Calculations with PBE in Quantum ESPRESSO 7.5 are used to find the share of Cd replaced by Hg at which Cd8Te6SeS (Pmm2) has a lattice parameter a of 9.246 Å, to within 0.003 Å. The choice is limited to 0, 37.5, 50, 75 and 100 %, because runs were possible only at these settings.

The first run, at 37.5 %, gives 9.189 Å.

The value is too low. Since a single run does not show the direction, a second run follows at 0 %, giving 9.184 Å.

The last step led away from the target. Switching to the other side at 50 % gives 9.220 Å.

A linear estimate based on the last two runs points to about 86 %. We therefore run at 75 %, the closest available setting, and obtain 9.229 Å.

The direction was right, but the step was too small. A run further on, at 100 %, gives 9.247 Å.

The result lies close enough to 9.246 Å to count as a match, and the search stopped here.